The aim is to find the share of Si replaced by Ge at which Si (P6_3/mmc) has a mean nearest-neighbour distance of 2.4342 Å (within 0.0070 Å), using Tersoff calculations carried out with LAMMPS. Runs are restricted to 0, 25, 50, 75 and 100 %.

A value of 2.4493 Å is obtained in the first run, at 100 %. Here the opening run sat at a limit of the range and came out too high. The search therefore turns to the remaining side, where 75 % gives 2.4122 Å. Although 2.4342 Å falls between the results for the neighbouring settings 75 % and 100 %, neither comes within the tolerance. Of the two, 100 % is closer, giving 2.4493 Å. Interpolating linearly between them places the target at about 90 %.